At which biaxial strain in the (11-20) plane does the minimum direct gap of CdSnO3 (R32) reach 0.41 eV, within 0.01 eV? Calculations with PBE in VASP 6.6.1 can answer this. Runs were possible at a fixed set of settings only. These were -3, -1.5, 0, +1.5 and +3 %.

The search begins at 0 %, with a result of 0.59 eV. The result is above the target. We need a second point to learn the direction. At +1.5 %, we get 0.48 eV.

A linear estimate puts the target at roughly +2.5 %. We try +3 %, the nearest setting, and get 0.41 eV. This is close enough to the target of 0.41 eV. The search stops after three runs.